Searching crystals that contain nitrogen for a given band gap

Out of 13 crystals that contain nitrogen, which one has a band gap of 4.09 eV, within 0.09 eV? We calculate band gap one candidate at a time with PW91 in SIESTA 5.4.2.

Here is the mean nearest-neighbour distance of each candidate, from earlier calculations:

| candidate | mean nearest-neighbour distance (Å) |
|---|---|
| ScN (rock salt) | 2.2569 |
| ScV2BrN2 (P-6m2) | 2.1176 |
| YScAl2N4 (Pm) | 1.9729 |
| Sr2HgN2 (I4/mmm) | 2.2632 |
| Si3N4 (P6_3/m) | 1.7501 |
| HfNb2WN2 (P4mm) | 2.2179 |
| WN (WC type) | 2.2077 |
| Rb2Ti2Au2PN3 (Fmm2) | 2.1754 |
| ScGaN2 (R-3m) | 2.1944 |
| Sc5In2N7 (I-4m2) | 2.1264 |
| Ga7As2P3N2 (Imm2) | 2.2758 |
| Al3P2N (I-4m2) | 2.1911 |
| HfNbN2 (R-3m) | 2.2378 |

So to pick the next candidate, we lean on what earlier results show for crystals that contain nitrogen: those with a larger mean nearest-neighbour distance mostly have a smaller band gap. We begin with Sc5In2N7 and get a band gap of 1.71 eV. Since the result is below the target, we pick YScAl2N4 with its smaller mean nearest-neighbour distance of 1.9729 Å. That gives 2.32 eV. Too low. Next is Si3N4, whose mean nearest-neighbour distance is smaller at 1.7501 Å, and it gives 4.08 eV. This crystal fits, and the search ends after three runs.